The goal is an ionisation energy of 6.20 eV for GaSBr (single layer), within 0.01 eV. The setting varied is the biaxial strain in its plane. Calculations use PBEsol in GPAW 26.7.0. Only the settings -0.5, 0, +0.5 and +1 % are available for runs.

At 0 %, the first run gives 6.27 eV.

This value is too high. A single run does not show which direction lowers it. A second run is therefore made at -0.5 %. It gives 6.20 eV.

The target of 6.20 eV is reached within the tolerance. The search stops after two runs.